The question is at which strain along [010] under uniaxial stress the band gap of BaSrTi2O6 (Cm) reaches 1.943 eV, within 0.004 eV. We answer it with rVV10 calculations in VASP. Keep in mind that the geometries come from an earlier relaxation with PBEsol. Only the settings -1.5, -1, -0.5 and 0 % can be used here, so any value in between has to be judged from these runs.

A first calculation at 0 % returns 1.917 eV. Starting from an extreme setting, the first result was too low. Settings on that side are exhausted by definition, so we move inward to -1 %. The result there is 1.971 eV. Fitting a straight line to the last two runs gives about -0.48 %. The nearest available setting, -0.5 %, yields 1.942 eV. That meets the target: at -0.5 % the value is 1.942 eV.